A search among crystals of four elements for a given density

This search looks among 11 crystals of four elements for one with a density of 10.526 g/cm³, within 0.090 g/cm³. Candidates are calculated one by one with PET-MAD-S 1.6+D3(BJ) in UPET 0.3.1. All candidates have a known mean atomic mass. The table gives these values.

| candidate | mean atomic mass (u) |
|---|---|
| Al4SbAs2P (Aem2) | 51.3 |
| AlInSbAs (Pmn2_1) | 84.6 |
| ZrTiPt2Si2 (Pmn2_1) | 97.6 |
| Y3Sc2GaN6 (Cm) | 42.5 |
| ScZnGaO4 (R3m) | 34.9 |
| AlGaIn2As4 (P-42m) | 78.3 |
| GaInSeS (Cm) | 73.9 |
| YTaBr2Cl6 (P1) | 64.2 |
| Sb4Te3Se2S (Cm) | 106.0 |
| Na2CaH2Cl2 (P4/mmm) | 22.7 |
| Al6SbAs4P (C222) | 51.2 |

Earlier results for crystals of four elements show a trend. Those with a higher mean atomic mass mostly have a higher density. We use this to guide the choice.

For Na2CaH2Cl2, the first candidate, the calculated density is 1.642 g/cm³. This is under the target. Next is ZrTiPt2Si2, with a higher mean atomic mass of 97.6 u. The result is 10.548 g/cm³. This is the crystal we were looking for. No more candidates are needed.